Picking from crystals that contain gallium by formation energy

Among 13 crystals that contain gallium I want to find one with a formation energy of -0.31 eV/atom, within 0.07 eV/atom. The formation energy is computed with SevenNet-l3i5 in SevenNet 0.13.0 for one candidate after another. The table below lists the volume per atom of every candidate, taken from earlier calculations.

```
candidate,volume per atom (Å³)
Ga2InP3 (Cmc2_1),22.667
AlGa2In2Sb5 (Imm2),32.418
TiGa3O6 (R3),10.364
AlGa2InO6 (P-3m1),10.996
Ga7Sb2As5 (R3m),25.340
CaGa2 (P6_3/mmc),21.672
Al2GaInN4 (I-4),12.063
Cs4NbGaBr12 (R-3m),40.070
ScGaInN3 (I4mm),11.616
Ga3AlN4 (P3m1),11.446
Al3GaIn4S12 (R3),20.260
Al2GaInO6 (Cm),11.183
GaAlAs2 (Pmn2_1),23.731
```

For crystals that contain gallium, I know from earlier results that the formation energy mostly rises with the volume per atom. Where I need a higher formation energy, I pick a candidate whose volume per atom is larger.

1. I start with Ga3AlN4, whose formation energy comes out at -0.74 eV/atom.
2. That is too low, so I turn to a crystal with a larger volume per atom: Al3GaIn4S12, at 20.260 Å³. It gives -0.68 eV/atom.
3. Too low, then. I move to Ga7Sb2As5, whose volume per atom is larger at 25.340 Å³, and get -0.27 eV/atom.

This is near enough to -0.31 eV/atom, and I take this crystal as the one sought.